**Screening crystals that contain gallium by volume per atom**

From 13 crystals that contain gallium, find one with a volume per atom of 21.917 Å³, to within 0.800 Å³. Candidates are calculated singly with SevenNet-0+D3(BJ) in SevenNet.

Each candidate's mean atomic mass is listed here:

| candidate | structure | mean atomic mass (u) |
|---|---|---|
| AlGa2N3 | P3m1 | 34.74 |
| Ga3SbAs2 | P3m1 | 80.13 |
| ZnGaTlO4 | R3m | 57.64 |
| AlGaSe3 | Cm | 66.72 |
| ScGaO3 | C2/m | 32.54 |
| YSc4GaN6 | Cm | 35.21 |
| ScGa2InO6 | Cm | 39.52 |
| GaInTe2 | P-6m2 | 109.94 |
| Ga4Te2SeS | P3m1 | 80.64 |
| GaInSb2 | P-4m2 | 107.02 |
| GaPO4 | P3_121 | 27.45 |
| NbGaO4 | C2/m | 37.77 |
| AlGa3Sb4 | P-43m | 90.40 |

Since earlier results for crystals that contain gallium mostly pair a higher mean atomic mass with a larger volume per atom, this trend directs the search.

For YSc4GaN6, the first candidate, the calculation gives 11.565 Å³.

Below the target: a higher mean atomic mass is needed, and AlGaSe3, at 66.72 u, gives 22.155 Å³.

Match found. The search is complete after two runs.